At which biaxial strain in the (010) plane does the strain normal to the plane of GaIn3Te2Se2 (F222) reach 0.5 %, within 0.1 %? We answer this with PBE calculations in VASP. The calculations cover only the settings -1.5, -0.75, +0.75 and +1.5 %.

We begin at +0.75 % and obtain -0.5 %. So far the value is too low. Given that a crystal that is stretched in a plane usually gets thinner across it, the search turns to -0.75 %, where the calculation yields 0.5 %. The result is close enough to the target of 0.5 %, so no further run is needed.